For SnO2 (I4_1/amd), we seek the strain along [001] under uniaxial stress that brings the band gap to 1.48 eV, allowing a deviation of 0.01 eV. The values come from PySCF calculations with PBE+D3. For the structures themselves, a prior relaxation with LDA was used. Calculations are available at 0, +1, +2 and +3 % and at no other settings.

We begin at 0 %, where the calculation yields 1.62 eV. The first run was placed at one end of the range of settings, and its result came out too high. Only settings on one side are left to try, so the search moves to +2 %, which gives 1.53 eV. A linear estimate from the last two results puts the target near +3.1 %. The closest setting that can be used is +3 %, where the result is 1.48 eV. Since this falls within the tolerance, the search is complete.